Screening crystals of space group P-3m1 for a desired refractive index

Among 10 crystals of space group P-3m1, a crystal is sought whose refractive index is 2.51, within 0.07. Each candidate is calculated in turn with PBE+D3(BJ), using VASP 6.6.1.

For each candidate, previous calculations provide the band gap, as shown below.

```
candidate,band gap (eV)
Al2SeS,1.22
ZrSn2S6,0.89
WMoSe4,0.76
ZrMo2O8,3.14
Al2S3,1.03
ZrHf2S6,0.74
MgB2H8,4.76
HfSnS4,0.91
Li2MgO2,5.24
PtSnS4,0.59
```

Among crystals of space group P-3m1, a larger band gap has in earlier results mostly gone with a lower refractive index. The search makes use of this.

1. First, Li2MgO2 is calculated, giving 1.74.
2. The result falls short of the target, so the search turns to a smaller band gap. With ZrMo2O8, whose band gap is 3.14 eV, the value is 2.00.
3. This is too low, so a crystal with a smaller band gap is taken next: Al2SeS, whose band gap is 1.22 eV. It gives 2.52.

This lies within the tolerance of the target, and the crystal is the one looked for. The search ends after three runs.